The mean nearest-neighbour distance of Co3Pd (P-3m1) is to be brought to 2.4498 Å, within 0.0020 Å, by adjusting the strain along [0001] under uniaxial stress. Each run is a PBEsol calculation in VASP. Runs can be performed only at -3, -1.5, 0, +1.5 and +3 %.

Starting at 0 %, one obtains 2.4741 Å.

Given that stretching a crystal usually moves its atoms apart, a value that is too high points towards −3 %. The run at that setting gives 2.4496 Å.

The result meets the target within the tolerance, and the search stops here, after two runs.